### Screening crystals of space group P-3m1 for a target longitudinal speed of sound

Which of 15 crystals of space group P-3m1 has a longitudinal speed of sound within 0.10 km/s of 5.93 km/s? Candidates are calculated one by one with PET-OMat-S in UPET 0.3.1. Earlier calculations provide the volume per atom of all candidates. They are collected in the table below.

```json
[
  {"candidate": "In4CoCu7", "volume per atom (Å³)": 14.95},
  {"candidate": "CeAg2As2", "volume per atom (Å³)": 22.26},
  {"candidate": "NiPd5Te6", "volume per atom (Å³)": 21.44},
  {"candidate": "ZrAlN2", "volume per atom (Å³)": 10.67},
  {"candidate": "Ga2Ni9Ge", "volume per atom (Å³)": 11.40},
  {"candidate": "Al6Cu2Ru", "volume per atom (Å³)": 16.41},
  {"candidate": "Al3Co2", "volume per atom (Å³)": 13.66},
  {"candidate": "CaCdO2", "volume per atom (Å³)": 16.38},
  {"candidate": "TiTaN2", "volume per atom (Å³)": 10.48},
  {"candidate": "CaGa2H2", "volume per atom (Å³)": 14.45},
  {"candidate": "In4Au3Sn2", "volume per atom (Å³)": 25.22},
  {"candidate": "Nb2BiAsS4", "volume per atom (Å³)": 20.88},
  {"candidate": "CoNi2", "volume per atom (Å³)": 10.78},
  {"candidate": "NiAuSb2", "volume per atom (Å³)": 20.90},
  {"candidate": "Al6Cu2Pt", "volume per atom (Å³)": 16.57}
]
```

The candidates are crystals of space group P-3m1. For such crystals of space group P-3m1, earlier results link a larger volume per atom with a lower longitudinal speed of sound in most cases. The choice relies on this link.

1. The first calculation, for In4Au3Sn2, yields a longitudinal speed of sound of 2.59 km/s.
2. Since the value is below the target, a crystal with a smaller volume per atom is chosen next. This is CaGa2H2 (14.45 Å³), which gives 4.61 km/s.
3. The value falls short of the target, so the search moves to a smaller volume per atom. TiTaN2, at 10.48 Å³, gives 6.85 km/s.
4. On a linear estimate, the target corresponds to a volume per atom of about 12.11 Å³. Among the candidates not yet tried, Ga2Ni9Ge is closest with 11.40 Å³. Its result is 5.65 km/s.
5. Joining the two most recent results by a straight line indicates a volume per atom of about 11.19 Å³. Among those left, CoNi2 (10.78 Å³) lies nearest and gives 5.99 km/s.

The result matches the target of 5.93 km/s within the tolerance, so this crystal is the one sought.